## SrRuO3 (Imma): finding the biaxial strain in the (001) plane that gives a chosen volume per atom

At which biaxial strain in the (001) plane does the volume per atom of SrRuO3 (Imma) come to 11.699 Å³, within 0.040 Å³? I answered this with PBEsol calculations in Quantum ESPRESSO. The available settings are -3, -1.5, 0, +1.5 and +3 %. No runs are possible between or beyond these values.

At 0 %, the first run gave 11.923 Å³. At this point the result was too high. It is known that stretching a crystal usually gives it more volume, and that told me which side to search on. The next setting was −3 %, with a result of 11.514 Å³. The last two runs put the target at about −1.6 % on a straight line. At −1.5 %, the nearest available setting, I got 11.722 Å³. Since this lies within the tolerance, no further runs were needed. The search took three runs in total.